For La2ScAlO6 (P4/mmm), the pressure was sought at which the band gap equalled 3.59 eV to within 0.01 eV. All runs used mBJ in VASP. Before these calculations, all structures were relaxed with r2SCAN. No runs could be made outside the settings 0, 2, 4 and 8 GPa.

At 0 GPa, the initial run yielded 3.43 eV. Since the first run was already at the limit of the range and gave too low a value, the remaining settings all lay in one direction. 2 GPa was selected next. Result: 3.47 eV. The last two runs, joined by a straight line, indicated about 8.0 GPa. At 8 GPa, the closest available, the result was 3.59 eV. That value lay within the tolerance, and the search was closed.